Tuning the mean nearest-neighbour distance of SiGe3 (R3m) by biaxial strain in the (11-20) plane

To determine the biaxial strain in the (11-20) plane that gives SiGe3 (R3m) a mean nearest-neighbour distance of 2.417 Å (within 0.003 Å), I performed calculations with PBEsol in GPAW. Calculations are available only at the following settings: -2.4, -1.2, 0, +1.2 and +2.4 %.

At +1.2 %, the starting point, the result is 2.434 Å. It is known that stretching a crystal usually moves its atoms apart. With the current value too high, this points me towards −1.2 %, where the result is 2.399 Å. A linear estimate from the last two results places the target near 0.0 %. I therefore ran at 0 %, the closest setting available, which gives 2.419 Å. That is close enough to 2.417 Å, and the search is complete.